Calculations with PBEsol in Quantum ESPRESSO 7.5 serve to locate the biaxial strain in the (0001) plane at which TiSiC2 (P3m1) reaches a volume per atom of 11.553 Å³, within 0.007 Å³. The available settings were limited to -0.75, 0, +0.75 and +1.5 %.

A first run is made at +0.75 % and gives 11.531 Å³.

The value so far is too low. Since stretching a crystal usually gives it more volume, the next setting is +1.5 %, which gives 11.566 Å³.

Since the target of 11.553 Å³ falls between the results for +0.75 % and +1.5 %, and no setting lies between these two, no run can meet the tolerance. Setting +1.5 % gives the closest value, 11.566 Å³. Interpolating linearly, the target would be reached at about +1.22 %.